Calculations with PBEsol, performed with VASP 6.6.1, are used to establish at which biaxial strain in the (0001) plane the density of GaInAs2 (R3m) comes to 5.24 g/cm³ within 0.02 g/cm³. The settings open to calculation are restricted to 0, +1.2, +2.4 and +3.6 %.

A first calculation is made at 0 %, giving 5.45 g/cm³. Because the current result is too high and stretching a crystal usually lowers its density, the search proceeds to +1.2 %. The value found there is 5.36 g/cm³. From a straight line through the two most recent results, the target is expected at about +2.8 %. At +2.4 %, the closest setting available, 5.27 g/cm³ is obtained. A further step in the same direction is needed, and the run at +3.6 % gives 5.18 g/cm³. The search ends without a setting that satisfies the tolerance. The target of 5.24 g/cm³ is enclosed by the results for +2.4 % and +3.6 %, two neighbouring settings, and the smaller deviation is found at +2.4 %, where the value is 5.27 g/cm³. Linear interpolation places the target at about +2.8 %.

The following table records all of the runs described above, in chronological order.

```
strain (%)	density (g/cm³)
0	5.45
1.2	5.36
2.4	5.27
3.6	5.18
```